# Screening of crystals of the Cu3Au type for a target density

Calculations with LDA in VASP are made, candidate by candidate, to find which of 10 crystals of the Cu3Au type reaches a density of 12.85 g/cm³ within 0.50 g/cm³.

For every candidate, the mean atomic mass is available in advance, as listed here.

| candidate | mean atomic mass (u) |
|---|---|
| Ti3Sn | 65.58 |
| La3Pb | 155.98 |
| ZnPd3 | 96.16 |
| ZrPt3 | 169.12 |
| Sr3Ca | 75.73 |
| MnZn3 | 62.77 |
| ScIr3 | 155.40 |
| AgPt3 | 173.28 |
| AuTc3 | 121.99 |
| RhIr3 | 169.89 |

Among crystals of the Cu3Au type, a higher mean atomic mass has mostly gone with a higher density in earlier results. The choice of candidate is guided by this.

A value of 2.75 g/cm³ is calculated for the first candidate, Sr3Ca. As the last value lies below the target, ScIr3, with a higher mean atomic mass of 155.40 u, follows. It yields 17.69 g/cm³. The last two results, joined by a straight line, point to a mean atomic mass of about 129.59 u. The candidate AuTc3, with 121.99 u, lies closest and gives 14.21 g/cm³. By linear estimate, the target corresponds to a mean atomic mass of about 108.93 u. The next candidate is therefore ZnPd3, whose mean atomic mass is 96.16 u. It gives 11.55 g/cm³. In total, four runs were made. According to the results and the rule of the search, the mean atomic mass of the wanted crystal should lie between 96.16 u and 121.99 u. Since no untried candidate has a value in that range, the search is stopped. The nearest result was that of ZnPd3, 11.55 g/cm³.